**Finding the biaxial strain in its plane that gives HfPt3Se8 (single layer) a chosen minimum direct gap**

This section searches for the biaxial strain in its plane that gives HfPt3Se8 (single layer) a minimum direct gap of 0.970 eV, within 0.008 eV, using optB86b-vdW in VASP. Before these calculations, the structures had been relaxed with PBEsol. Runs are limited to 0, +0.8, +1.6 and +2.4 %, and no other setting can be chosen.

Our first setting is +0.8 %. The result is 0.869 eV. This is below the target, and one run does not show which way to go, so a second run is made at 0 %. It gives 0.812 eV. The linear estimate from the last two runs is about +2.22 %, so the next run is at +2.4 %, the nearest available setting. It gives 0.970 eV. The result is within the tolerance, which ends the search.